The aim is to find, among 14 crystals of space group R3, one with a minimum direct gap of 2.74 eV within 0.20 eV. Candidates are calculated one after the other with vdW-DF in SIESTA. Before these calculations, all structures had been relaxed with PBEsol. Each candidate's mean atomic mass is known beforehand and is given here.

| candidate | mean atomic mass (u) |
|---|---|
| NaLiBi2O6 | 54.39 |
| Li2TaVO6 | 34.18 |
| ScAlGaInO6 | 35.25 |
| NaLiTa2O6 | 48.78 |
| LuAl3O6 | 35.19 |
| Al3InO6 | 29.18 |
| NaLiNb2O6 | 31.17 |
| Al3GaO6 | 24.67 |
| Li2TaSbO6 | 41.26 |
| ScAl2Ga5O12 | 31.98 |
| Al2Ga3InP6 | 46.98 |
| ScAl3O6 | 22.19 |
| Li2TaNbO6 | 38.37 |
| Li2TaAsO6 | 36.57 |

Earlier results for crystals of space group R3 show that those with a higher mean atomic mass mostly have a smaller minimum direct gap. This trend guides the choice of candidates. The search begins with ScAl3O6. Its minimum direct gap is 5.34 eV. This is too high, so a crystal with a higher mean atomic mass is next: Li2TaNbO6, with a mean atomic mass of 38.37 u. It gives 3.52 eV. From a straight line through the two latest results, the target corresponds to a mean atomic mass of roughly 45.30 u. Among the remaining crystals, Al2Ga3InP6 (46.98 u) is closest. Its result is 1.54 eV. A linear estimate from the last two results places the target near a mean atomic mass of 41.76 u. The closest remaining candidate is Li2TaSbO6, at 41.26 u, with 3.46 eV. After four runs, the search was closed without finding the sought crystal. The results indicate that a match requires mean atomic mass from 41.26 u to 46.98 u. None of the candidates not yet computed lies within these bounds. The best result was 3.46 eV, obtained for Li2TaSbO6.